### Finding a target density among crystals that contain calcium

We look for a density of 6.64 g/cm³, within 0.10 g/cm³, among 12 crystals that contain calcium. Each candidate is calculated separately. The method is SevenNet-0, the program SevenNet 0.13.0.

The mean atomic mass is already known for every candidate. The table lists it.

```
candidate    structure  mean atomic mass (u)
CaCd2P2          P-3m1                 65.37
CaRhO3            Cmcm                 38.20
Ca3PF3           Pm-3m                 29.74
CaMg3Se4         Pm-3m                 53.61
CaTi4Cu3O12       Im-3                 30.71
Ca2RuSnO6         I4/m                 39.59
BaCaSn2O6       P4/mmm                 51.08
Ca3In2Bi4         Pnnm                131.75
Ca2ZnN2         I4/mmm                 34.71
CaAgAs           P-62m                 74.29
Ca2Ge         P6_3/mmc                 50.93
CaSi2        CdI2 type                 32.08
```

Earlier results for crystals that contain calcium show a pattern. Those with a higher mean atomic mass mostly have a higher density. We use this to choose the next candidate.

1. We begin with Ca3PF3 and obtain 2.28 g/cm³.
2. This lies below the target. So we move to a higher mean atomic mass. Ca3In2Bi4 has 131.75 u and gives 6.63 g/cm³.

It is within the tolerance, so the search ends with this crystal.